The question is at which share of Ga replaced by Al the volume per atom of Ga6SbAs3P2 (Cm) reaches 23.020 Å³, within 0.020 Å³. I approached it with PBEsol calculations in VASP 6.6.1. Please keep in mind that only 0, 33.3, 50, 83.3 and 100 % can be computed. Intermediate settings are not accessible.

At 83.3 %, the calculation gives 22.969 Å³.

That is too low, and a single run does not show which way to go, so the next run was at 33.3 %. It gave 22.788 Å³.

Linearly, the target would be reached at about 97 %. The nearest setting available is 100 %, and it yields 23.016 Å³.

With the result inside the tolerance, the search stops at this point.

All of the runs discussed so far are collected in the following table, in the sequence in which they were performed.

| share replaced (%) | volume per atom (Å³) |
|---|---|
| 83.3 | 22.969 |
| 33.3 | 22.788 |
| 100 | 23.016 |